The aim was a density of 4.733 g/cm³ for B2SbAs3 (P-6m2), with a tolerance of 0.020 g/cm³, reached by varying the biaxial strain in the (0001) plane. All runs were done in VASP 6.6.1 at the PBE+D3(BJ) level. Runs were available for -2, -1, 0, +1 and +2 %, and only for these.

The search began at +1 %, which gave 4.805 g/cm³. The result up to this point was too high, and stretching a crystal usually lowers its density. The search accordingly moved to +2 %, where the value was 4.723 g/cm³. With this the target of 4.733 g/cm³ was met within the tolerance, and the search stopped. By interpolating between the runs, the setting for exactly 4.733 g/cm³ was estimated at about +1.88 %.